# On finding a specified effective hole mass among crystals that contain germanium

The question is which of 13 crystals that contain germanium has an effective hole mass of 0.378 mₑ, within 0.030 mₑ. The effective hole mass is calculated for one candidate at a time with PBE in GPAW. Values of the minimum direct gap are available for every candidate from prior calculations. They are given in the table.

| candidate | minimum direct gap (eV) |
|---|---|
| Si3Ge3N8 (Imm2) | 2.1 |
| ZnGeP2 (I-42d) | 1.2 |
| Ge2PbTe3 (P-3m1) | 0.6 |
| SiGe (C2/m) | 0.6 |
| Hf5GeN8 (R-3m) | 0.8 |
| InCuGeS4 (I-4) | 1.1 |
| ScTaPd2Ge2 (R3m) | 1.2 |
| Ge3SnSe2S2 (Imm2) | 0.5 |
| ZrSiGe4N8 (C2/m) | 0.7 |
| NbGeAsO6 (P312) | 0.9 |
| Si5GeC6 (P31m) | 2.4 |
| Cs2GePbCl6 (P4/mmm) | 1.4 |
| Si3Ge (Pm) | 0.7 |

In earlier results for crystals that contain germanium, the minimum direct gap and the effective hole mass mostly rise together, a larger minimum direct gap corresponding to a larger effective hole mass. This trend directs the search.

For Hf5GeN8, the first candidate, the calculation gives 0.630 mₑ.

This is too high, so a crystal with a smaller minimum direct gap is taken next: Ge3SnSe2S2, with a minimum direct gap of 0.5 eV. It gives 0.139 mₑ.

Being below the target, the result points to a crystal with a larger minimum direct gap. For ZrSiGe4N8, with 0.7 eV, the calculation gives 0.390 mₑ.

The crystal sought has thereby been found, after three runs in total.